The aim is to find the pressure at which the minimum optical phonon frequency of Mg2Sn (antifluorite) reaches 199.44 cm⁻¹, within 1.00 cm⁻¹. Calculations with PBE in GPAW 26.7.0 are used to answer this. Because the runs were restricted to 0, 1, 2 and 3 GPa, intermediate settings are not considered here.

For the first run, at 0 GPa, the value obtained is 184.63 cm⁻¹. Because the opening run at the extreme end of the range already produced a value below the target, the search could move in one direction only. At 1 GPa the result was 192.60 cm⁻¹. Drawing a straight line through the two most recent results puts the target near 1.9 GPa. The closest setting that can be used, 2 GPa, yields 199.96 cm⁻¹. That value is acceptable, and the search is complete.